The uniaxial stress of TiSiGe (F222) as a function of strain along [001] under uniaxial stress, and where it hits the target

Target: a uniaxial stress of -4.579 GPa for TiSiGe (F222), with a tolerance of 0.900 GPa. The setting to vary is the strain along [001] under uniaxial stress, and the calculations use PET-OMat-S in UPET 0.3.1. The settings available for the runs are -3, -1.5, +1.5 and +3 %, and no others.

The search opens with a run at -3 %, which gives -10.066 GPa.

The value so far is too low. Since more stretching needs more tensile stress, we move to -1.5 %, which gives -4.678 GPa. This meets the target of -4.579 GPa within the tolerance. The search is complete.